### Matching a target effective hole mass within crystals of four elements

The task is to find, among 14 crystals of four elements, one with an effective hole mass of 1.79 mₑ to within 0.06 mₑ. I run LAK in VASP 6.6.1 for one candidate after another. I took the structures from an earlier relaxation with r2SCAN. I list below the known band gap of the candidates, as obtained in earlier calculations.

```
candidate           band gap (eV)
Mg3Zn3SeS5 (P3m1)            2.81
SiGeSn2O8 (Pmmm)             2.57
AgSbSeS (R3m)                0.90
LiGaSiO4 (C2/m)              4.63
ZnCdHg2Te4 (Pmm2)            0.44
Al3In2B3N8 (Pm)              2.69
CdHgSeS (P3m1)               0.47
SrZrAl2O6 (P4/mmm)           2.19
Li2AgSbBr6 (Fm-3m)           1.23
TaNbAg2O6 (R-3)              2.03
In5SbAs3P (Cm)               0.43
HfSi2GeO8 (Pm)               2.84
Al3In2Sb2As3 (R3m)           0.30
K4AgAuBi2 (C2/m)             1.13
```

The choice follows what earlier results show for crystals of four elements, namely that the effective hole mass tends to rise with the band gap.

The search begins with K4AgAuBi2. Its effective hole mass is 1.25 mₑ.

Too low, so I move to a larger band gap and pick TaNbAg2O6 (2.03 eV). The result is 1.80 mₑ.

That matches the target of 1.79 mₑ within the tolerance, and I stop after two runs.